## Finding a crystal with a given minimum direct gap among crystals that contain germanium

Here we search for a minimum direct gap of 2.82 eV, within 0.10 eV, among 16 crystals that contain germanium. Candidates are calculated one at a time with PW91 in VASP 6.6.1. All calculations start from structures relaxed beforehand with PBEsol. For every candidate, the mean atomic mass is known in advance. Here are the values:

```
candidate,structure,mean atomic mass (u)
Ti2Pt2SiGe,R3m,98
Ge2N2O,Cmc2_1,38
Sc2GeTe3Se,Imm2,89
Sc2GeTe2Se2,Imm2,82
SiGe4,C2/m,64
Cu2GeS3,Cc,49
Ge3N4,P31c,39
Ge4PbTe3Se2,Cm,104
Ge3N4,P6_3/m,39
GeSnO4,P2_1/c,43
SiGe,zinc blende,50
HgGeSe2,Pmn2_1,108
Ge2SiN4,P2_1/m,33
TlAgGe2O6,R-3,55
Si2GeO6,C222,25
Si5Ge3,P3m1,45
```

We pick candidates with one trend in mind. In earlier results for crystals that contain germanium, a higher mean atomic mass mostly came with a smaller minimum direct gap.

Our first run is for Cu2GeS3, which gives 0.18 eV. The value is too low, so we choose Si2GeO6, which has a lower mean atomic mass of 25 u. The calculation gives 4.74 eV. A straight line through the last two results puts the target at a mean atomic mass of about 35 u. Of the remaining candidates, Ge2SiN4 (33 u) comes nearest, and it gives 2.84 eV. This is within the tolerance, so this crystal is the one we were looking for.